**Tuning the volume per atom of TaVNi6 (Pmm2) by biaxial strain in the (010) plane**

At which biaxial strain in the (010) plane does TaVNi6 (Pmm2) reach a volume per atom of 11.594 Å³, within 0.040 Å³? We determine this by r2SCAN calculations with VASP. Each run must use one of the settings 0, +1.2, +2.4 and +3.6 %. Other settings are not available.

We begin with +1.2 %, which yields 11.657 Å³. Known from physics: stretching a crystal usually gives it more volume. With the current value too high, the search moves to 0 % and obtains 11.482 Å³. The search ends without a match. The settings 0 % and +1.2 % are neighbours, and the target of 11.594 Å³ lies between their results, but neither result is within the tolerance. The closer of the two is +1.2 %, with 11.657 Å³. A straight line between the two results reaches the target at about +0.8 %.